Share of Ir replaced by Rh needed for the target mean nearest-neighbour distance of Ir (fcc)

The task is to find the share of Ir replaced by Rh giving Ir (fcc) a mean nearest-neighbour distance of 2.7068 Å, to within 0.0010 Å. Runs are done with PBEsol in GPAW 26.7.0. Runs are possible only at 0, 25, 50 and 75 %.

Starting at 50 % gives 2.6902 Å. This is too low, and one run does not show which way to go, so a second run follows at 0 %. It gives 2.7070 Å. This is within tolerance of the target, so the search ends.